# The biaxial strain in the (10-10) plane required for a chosen strain normal to the plane in GaS (R-3m)

We want the biaxial strain in the (10-10) plane at which GaS (R-3m) has a strain normal to the plane of 0.740 %, to within 0.070 %. The runs use rev-vdW-DF2 in VASP. The available settings are -2, -1, +1 and +2 %. There are no runs at any other setting.

First run, at +2 %: −0.712 %. Current value: too low. The physics says that a crystal that is stretched in a plane usually gets thinner across it, so the next setting is −1 %, and it yields 0.371 %. On a straight line through the last two results, the target sits at about −2.0 %. At −2 %, the nearest setting, we get 0.743 %. That meets the target of 0.740 % within the tolerance, which ends the search.